**Search for the strain along [001] under uniaxial stress that gives Zn5Te4Se (Cm) a target mean nearest-neighbour distance**

For Zn5Te4Se (Cm), the strain along [001] under uniaxial stress is varied until the mean nearest-neighbour distance equals 2.557 Å within 0.001 Å. All runs use LDA in SIESTA. No settings other than 0, +1, +2 and +3 % are available for runs.

The first run is made at 0 %. Result: 2.551 Å. So far the result is too low. It is known that stretching a crystal usually moves its atoms apart. The next setting was therefore +2 %, which gave 2.557 Å. This is within the tolerance of the target, and the search ends.